**Screening of crystals of space group R3m for a prescribed maximum zone-centre phonon frequency without LO shift**

Which of 10 crystals of space group R3m has a maximum zone-centre phonon frequency without LO shift of 539.34 cm⁻¹, within 20.00 cm⁻¹? Candidates are calculated one after another with PBEsol in VASP.

For each candidate, the volume per atom from previous calculations is shown in the table below.

```
candidate   volume per atom (Å³)
AlSbP2                     25.35
Fe3PO7                     11.77
Cu2IBr                     24.10
Mg4CdSe2S3                 24.38
CdSnS2                     28.48
Ga4SbAs2P                  23.43
HgCdSe2                    28.63
ZnAlSbTe                   28.66
Al2Ga2InN5                 11.79
MgScGaO4                   11.24
```

Earlier results for crystals of space group R3m show that those with a larger volume per atom mostly have a lower maximum zone-centre phonon frequency without LO shift. This is used to guide the choice of candidates. For Cu2IBr, the first candidate, the maximum zone-centre phonon frequency without LO shift comes out as 169.15 cm⁻¹. Since the value is too low, Al2Ga2InN5 is calculated next for its smaller volume per atom of 11.79 Å³. The result is 803.57 cm⁻¹. This is too high, so a crystal with a larger volume per atom is taken next: Ga4SbAs2P, with 23.43 Å³. It gives 351.23 cm⁻¹. For the target of 539.34 cm⁻¹, the search was concluded without a result. It is inferred from the computed values and the search rule that a volume per atom between 11.79 Å³ and 23.43 Å³ would be needed. No untried candidate is found in that window. The closest computed value, 351.23 cm⁻¹, belongs to Ga4SbAs2P.